The question is simple: for which biaxial strain in the (0001) plane does the minimum direct gap of NaNbO3 (R3c) come to 2.673 eV, within a margin of 0.006 eV? Calculations with PW91 in GPAW 26.7.0 supply the answer. The structures used here come from an earlier relaxation with PBEsol, a different method from the one used for the values. Only certain settings are open to the calculations here, namely 0, +0.8, +1.6 and +2.4 %.

A first calculation at +0.8 % comes out at 2.709 eV.
So far the value is too high, and with a single run there is no telling which direction helps. At +1.6 %, the second run gives 2.670 eV.
This falls within the tolerance of the target, and the search ends after two runs.